For CrB4 (Immm), we look for the share of Cr replaced by Mo that gives a lattice parameter a of 2.9751 Å, accepting a deviation of 0.0050 Å. The runs are done with SevenNet 0.13.0 at the SevenNet-0 level. Each run must use one of the settings 0, 33.3, 66.7 and 100 %. Other settings are not available.

The first run, at 33.3 %, gives 2.9020 Å. That is too low. With one run we cannot tell which way to go, so a second run is made at 0 %. It gives 2.8695 Å.

The direction was wrong. We therefore go to 66.7 %, on the opposite side, and obtain 2.9357 Å. The last change helped but did not go far enough. Going on to 100 % gives 2.9765 Å. That is close enough to the target, and no further run is needed.